Here we ask which of 10 crystals of space group Pm that contain germanium comes within 9.0 K of a Debye temperature of 252.4 K. Calculations with MACE-MPA-0 in MACE are run for one candidate after another.

Earlier calculations give us a starting point: the mean nearest-neighbour distance of each candidate, shown in the table below.

```
candidate      mean nearest-neighbour distance (Å)
Ti2V2Si3Ge                                   2.450
Ni2PdPtSi3Ge                                 2.346
NiPd3Ge4                                     2.473
Ni2PtRuSi2Ge2                                2.397
Ni3PtSi2Ge2                                  2.346
ZrPd3Si2Ge2                                  2.547
Ni2Ru2Si3Ge                                  2.386
PdPt3SiGe3                                   2.486
NiPt7Si5Ge3                                  2.428
Pd2PtIrGe4                                   2.501
```

For crystals of space group Pm that contain germanium, earlier results point to an opposite trend: a larger mean nearest-neighbour distance mostly means a lower Debye temperature. That trend guides our choice.

Our first calculation is for Ti2V2Si3Ge, with a result of 570.4 K. The value lies above the target, so we turn to ZrPd3Si2Ge2, whose mean nearest-neighbour distance of 2.547 Å is larger. It comes out at 254.6 K. After two runs, we have our answer: ZrPd3Si2Ge2, with 254.6 K.